### Dependence of the Poisson's ratio of MgO (rock salt) on the share of Mg replaced by Zn

The question here is which share of Mg replaced by Zn gives MgO (rock salt) a Poisson's ratio of 0.19, within 0.01. It is answered by a series of PBEsol calculations in VASP. Calculations are available only at the settings 0, 25, 50, 75 and 100 %.

The initial run is made at 50 % and gives 0.27.

The first result exceeds the target. To learn which way the value changes, a second run is made at 0 %, and it yields 0.19.

Since this value is within the tolerance of the target value, no further runs are needed.